We are given 14 crystals that contain hafnium. We look for one whose formation energy equals −0.4997 eV/atom to within 0.1000 eV/atom. Each candidate is calculated separately with PW91 in VASP.

We already know the volume per atom for every candidate from earlier calculations. They are collected in the following table.

```
candidate            volume per atom (Å³)
Hf2CdAg (P4mm)                       20.9
ZrHfTiO6 (P3m1)                      10.5
BaHf2PbO6 (P4/mmm)                   14.5
HfO2 (Pca2_1)                        11.2
HfRuSe4 (P4/mmm)                     21.0
HfTiO4 (P4/nbm)                      10.6
HfMo2 (cubic Laves)                  18.1
ZrHfS4 (P-4m2)                       20.7
ZrHfSiO6 (P3m1)                      10.1
HfRu (CsCl type)                     17.1
HfTiWN3 (P3m1)                       10.5
ZrHf2SiO8 (Pmmm)                     11.7
HfTiWC (P-6m2)                       15.3
Ba2ZrHfO6 (Fm-3m)                    15.0
```

Among crystals that contain hafnium, a larger volume per atom mostly goes with a higher formation energy. This is known from earlier results. It helps us choose the next candidate.

The first candidate is HfO2. Its formation energy comes out as −3.6390 eV/atom. This is too low. So we choose a crystal with a larger volume per atom: ZrHfS4, with 20.7 Å³. It gives −1.3528 eV/atom. The last result lies below the target. We pick HfRuSe4, since its volume per atom of 21.0 Å³ is larger. Its result is −0.4793 eV/atom. The tolerance is met. We have found the crystal after three runs.